This section concerns the strain along [001] under uniaxial stress needed for the volume per atom of C (diamond) to reach 5.837 Å³, within a tolerance of 0.010 Å³. I ran PBE calculations in Quantum ESPRESSO at successive settings. Calculations can be carried out only at the following settings: 0, +1.5, +3 and +4.5 %.

My first run used +1.5 % and gave a value of 5.764 Å³. Given that stretching a crystal usually gives it more volume, and that the value so far was too low, the appropriate next setting was +3 %. At this setting I found 5.835 Å³. This lies within the tolerance around the target of 5.837 Å³, so I ended the search after two runs.